**Step by step: screening crystals that contain lanthanum for their maximum zone-centre phonon frequency without LO shift**

Using MACE-MPA-0 in MACE, we calculate the maximum zone-centre phonon frequency without LO shift of one candidate at a time, looking among 13 crystals that contain lanthanum for one that gives 579 cm⁻¹ within 20 cm⁻¹. The table below gives the mean atomic mass of each candidate, which we know beforehand.

\begin{tabular}{lr}
\hline
candidate & mean atomic mass (u) \\
\hline
LaAuS2 (Pnnm) & 100.00 \\
K2LaNdO4 (I-4m2) & 53.17 \\
Na2La2Sb2O (Imm2) & 83.33 \\
LaCuO2 (R-3m) & 58.61 \\
La2YAlO6 (P-6m2) & 48.97 \\
LaIn2BiO6 (R32) & 67.35 \\
La2LuAlO6 (P-6m2) & 57.58 \\
LaScAl2O6 (I-42m) & 33.38 \\
LaSmPt2Rh2 (Imm2) & 147.54 \\
LaLuAl2O6 (P-3m1) & 46.38 \\
LaIrPb2O6 (R-3) & 84.15 \\
La2CuSi (P4/mmm) & 92.36 \\
LaGa2BiO6 (P-3m1) & 58.33 \\
\hline
\end{tabular}

A useful pattern from earlier results: among crystals that contain lanthanum, a higher mean atomic mass mostly comes with a lower maximum zone-centre phonon frequency without LO shift. We will use this as a guide.

1. Starting with LaAuS2, we get a maximum zone-centre phonon frequency without LO shift of 329 cm⁻¹.
2. We are below the target, so we go to LaIn2BiO6, whose mean atomic mass of 67.35 u is lower. This gives 588 cm⁻¹.

This lies within the tolerance, so the search ends with this crystal.